This section determines the biaxial strain in the (001) plane at which GaAlN2 (Pmn2_1) has a density of 4.514 g/cm³, within 0.008 g/cm³, using PBE in VASP. Runs are restricted to -0.8, 0, +0.8 and +1.6 %, and no intermediate settings can be computed.

The first run, at 0 %, gives 4.627 g/cm³. Because stretching a crystal usually lowers its density, a value that is too high calls for a move toward +1.6 %. The run there gives 4.517 g/cm³. Since the result falls within the tolerance of the target, the search ends.